Search among films with (11-20) faces for a given ionisation energy

Target ionisation energy: 5.545 eV, within 0.080 eV. Candidates: 10 films with (11-20) faces. Calculated one by one, PBEsol, SIESTA. Each candidate already has a calculated band gap. The values are below.

| candidate | crystal structure | film | band gap (eV) |
|---|---|---|---|
| K2Be2AsP(11-20) | P-6m2 | 7.6 Å | 1.43 |
| AlGa4P5(11-20) | R3m | 3.9 Å | 1.88 |
| SrAl2Si2(11-20) | P-3m1 | 4.2 Å | 0.62 |
| MgAlInO4(11-20) | R3m | 6.6 Å | 1.91 |
| YAlO3(11-20) | P3m1 | 9.9 Å | 3.39 |
| Al2Ga3P5(11-20) | R3m | 5.8 Å | 0.34 |
| BaZrS3(11-20) | P3m1 | 6.7 Å | 1.83 |
| InAgO2(11-20) | R-3m | 8.2 Å | 0.51 |
| Li2SnN2(11-20) | P-3m1 | 9.8 Å | 0.75 |
| Mg2Cd3Te5(11-20) | R3m | 9.2 Å | 1.98 |

Among films with (11-20) faces, earlier results link a larger band gap to a higher ionisation energy in most cases. The choice follows this.

1. Began with SrAl2Si2(11-20), which gives 3.838 eV.
2. This is below the target, so a crystal with a larger band gap is next: Mg2Cd3Te5(11-20), with 1.98 eV. It gives 5.547 eV.

Result for Mg2Cd3Te5(11-20) is 5.547 eV, close enough to 5.545 eV. Search ends after two runs.